### Which of the crystals that contain aluminium reaches the target band gap

Which of 13 crystals that contain aluminium reaches a band gap of 6.4 eV within 0.2 eV? We answer this by calculating each candidate in turn with PBE0 in VASP. A relaxation with PBEsol precedes these calculations and fixes the structures.

Each candidate comes with a known mean atomic mass, listed below.

| candidate | structure | mean atomic mass (u) |
|---|---|---|
| AlAs | zinc blende | 50.95 |
| Al3GaSb2As2 | R3m | 68.00 |
| LaAlO3 | R-3c | 42.78 |
| AlGaIn2O4 | P-3m1 | 48.79 |
| Al3In2SbAs4 | R3m | 73.20 |
| Al3SbAsP | C222_1 | 51.43 |
| Al2BiAs | P3m1 | 84.47 |
| Cs2AlAgCl6 | Fm-3m | 61.34 |
| Al3Ga2SbAs4 | R3m | 64.18 |
| La2ScAlO6 | R-3 | 44.58 |
| AlGaIn2As4 | Cm | 78.25 |
| AlGaO3 | R-3 | 28.94 |
| Al10Sb5As2P3 | Pm | 56.07 |

Among crystals that contain aluminium, a higher mean atomic mass mostly goes with a smaller band gap, according to earlier results. The search uses this to pick the next candidate.

For Cs2AlAgCl6, the first candidate, we obtain a band gap of 4.4 eV.

The value falls short, so we move to AlGaIn2O4, with a lower mean atomic mass of 48.79 u. It returns 0.0 eV.

Against expectation from the mean atomic mass, the value for AlGaIn2O4 lies further from the target. We carry on with the search. Since the value lies below the target, we choose a lower mean atomic mass and calculate AlGaO3 (28.94 u), which gives 6.5 eV.

The search therefore ends with this crystal after three runs.